Finding the biaxial strain in its plane that gives PbSe (single layer) a wanted minimum direct gap

The task: find the biaxial strain in its plane at which PbSe (single layer) has a minimum direct gap of 1.22 eV, to within 0.01 eV. Each run is a PBE calculation in FLEUR MaX-R8.1. All structures had first been relaxed with a separate method, PBEsol. Only the settings 0, +1.2, +2.4 and +4.8 % are available for runs.

At +2.4 %, the first result is 1.35 eV. The result lies above the target. A second run at +1.2 % shows which way to go: it gives 1.29 eV. A linear estimate from the last two runs points to about −0.2 %, so we run at 0 %, the closest setting, and get 1.22 eV. This is within the tolerance, so the search stops here.

Here are all the runs from this text, in the order they were carried out.

| strain (%) | minimum direct gap (eV) |
|---|---|
| 2.4 | 1.35 |
| 1.2 | 1.29 |
| 0 | 1.22 |